We want to know the biaxial strain in the (0001) plane for which the density of HfAsI (P3m1) comes to 7.59 g/cm³ within 0.03 g/cm³. Calculations with PBE+D3(BJ), carried out in VASP 6.6.1, will tell us. Keep in mind that runs are available only at -2, -1, 0, +1 and +2 %, so the answer has to be one of these values.

A first run at 0 % gives a value of 7.72 g/cm³. Our current result is too high, and we know that stretching a crystal usually lowers its density. This tells us which side of the range to search, and the next run, with +2 %, gives 7.48 g/cm³. Fitting a straight line through the last two runs, we expect the target at about +1.1 %, so the next run is at +1 %, the nearest possible setting. It gives 7.60 g/cm³. This lies within the tolerance of the target, so the search ends here.